Target lattice parameter a of TaRuS4 (P2_1/c) reached through the pressure

Calculations with CHGNet 0.3.0 in the chgnet package are used to find the pressure at which TaRuS4 (P2_1/c) has a lattice parameter a of 5.75 Å, to within 0.01 Å. No settings other than 0, 5, 10 and 15 GPa were considered in the runs.

The first calculation, at 0 GPa, results in 5.95 Å. It is known that pressure usually shortens the lattice parameters. As the current value is too high, 5 GPa is run next and gives 5.82 Å. Linear estimation from the last two results gives about 7.7 GPa. At 10 GPa, the nearest setting available, 5.80 Å is obtained. The setting is moved on in the same direction to 15 GPa, as the last step was too short. The result is 5.75 Å. This result lies within the tolerance, so no further runs are made.